**Pressure as a control on the lattice parameter c of Pb6SeS5 (C2/m)**

I sought the pressure at which the lattice parameter c of Pb6SeS5 (C2/m) comes to 8.381 Å with a tolerance of 0.010 Å, running PBEsol calculations in GPAW 26.7.0 at several settings. The available data are limited to the settings 0, 2, 4 and 8 GPa.

The first run, at 2 GPa, gives 8.302 Å.

It is known that pressure usually shortens the lattice parameters. With the current value too low, this points me towards 0 GPa, where the result is 8.387 Å.

This lies within the tolerance of the target, so I end the search here, after two runs.